We searched 13 crystals of three elements for a formation energy of -1.4283 eV/atom within 0.1000 eV/atom, running PBEsol in VASP on one candidate at a time.

From earlier calculations, the candidates had the following values of mean nearest-neighbour distance:

```
candidate,structure,mean nearest-neighbour distance (Å)
CsCuCl3,P6_3/mmc,2.64
NbV3O8,P2/m,1.91
In6AsP5,Pm,2.55
TiWSn4,Fdd2,2.81
AgSn8Sb,C222,2.92
Sc3InO6,R3,2.07
Zr3Hf3O2,P312,2.23
Ca2MgTe3,P-3m1,3.06
FeNi4Pd,P-3m1,2.47
Sc3BiO6,R-3,2.09
YGaSn,P-62m,2.77
Ta3VS10,Cm,2.26
PdIrSi2,Pmm2,2.44
```

We relied on a trend seen earlier for crystals of three elements, where those with a larger mean nearest-neighbour distance mostly also had a higher formation energy.

The first candidate was AgSn8Sb, with a formation energy of 0.0259 eV/atom. The result was above the target, so PdIrSi2 came next, at a smaller mean nearest-neighbour distance of 2.44 Å. It gave -0.6006 eV/atom. The value exceeded the target, so we moved to a smaller mean nearest-neighbour distance and took Ta3VS10 (2.26 Å), which gave -0.5249 eV/atom. The step to Ta3VS10 led away from the target, against expectation, so the mean nearest-neighbour distance did not tell the whole story. The search continued. Since the result was too high, we chose NbV3O8, with a smaller mean nearest-neighbour distance of 1.91 Å. It gave -2.5368 eV/atom. From a straight line through the two latest results, the target lay near a mean nearest-neighbour distance of 2.10 Å. We took Sc3BiO6, at 2.09 Å, and obtained -2.9984 eV/atom. Sc3BiO6 did not follow the rule of thumb, and its result moved away from the target. The mean nearest-neighbour distance was clearly not all that mattered, and we kept going. Since the result was too low, we chose Zr3Hf3O2, with a larger mean nearest-neighbour distance of 2.23 Å. It gave -1.4764 eV/atom. This was the crystal the search had been looking for, found after six runs.